## Finding the biaxial strain in the (010) plane that gives FeB (Pnma) a chosen volume per atom

Which biaxial strain in the (010) plane gives FeB (Pnma) a volume per atom of 7.850 Å³, within 0.020 Å³? To find out, we calculate the volume per atom with PBEsol in VASP 6.6.1 at several settings. The choice is restricted to -2, -1, 0, +1 and +2 %, since these are the only settings at which a run can be made.

The search opens with a run at 0 %, which gives 7.733 Å³. So far the value is too low. Physics gives a clear hint here: stretching a crystal usually gives it more volume. Following that hint, we move to +1 % and obtain 7.804 Å³. By a straight-line estimate from the two latest runs, we need about +1.6 %. The closest setting is +2 %, which gives 7.880 Å³. Linear interpolation between +1 % and +2 % suggests the target of 7.850 Å³ would be reached at about +1.6 %, but that is not one of the available settings. Neither +1 % nor +2 % lands within the tolerance. The closer one is +2 %, which gives 7.880 Å³.